The goal here is to find, among 9 crystals of space group Pmmm, one with a volume per atom of 11.49 Å³, within 0.20 Å³. Candidates were calculated one after another with PET-MAD-S 1.6 in UPET.

The candidates are listed below together with their mean atomic mass, which was already available.

| candidate | mean atomic mass (u) |
|---|---|
| VWB4 | 46.3 |
| BaSrTiSnO6 | 48.8 |
| ZrTaSi2 | 82.1 |
| Sc2AlIn3N6 | 45.4 |
| ZrPb3F10 | 64.5 |
| TiTaSi2 | 71.2 |
| YGa3N4 | 44.3 |
| HfTaSi2 | 103.9 |
| HfTa3C4 | 96.2 |

Earlier results for crystals of space group Pmmm show that those with a higher mean atomic mass mostly have a larger volume per atom. This guides the choice of the next candidate. The first candidate is TiTaSi2, whose volume per atom comes out at 15.03 Å³. Too high, so we looked for a lower mean atomic mass. The choice is Sc2AlIn3N6, whose mean atomic mass is 45.4 u, and the result is 11.48 Å³. So this is the crystal we were after, and no further candidates need checking.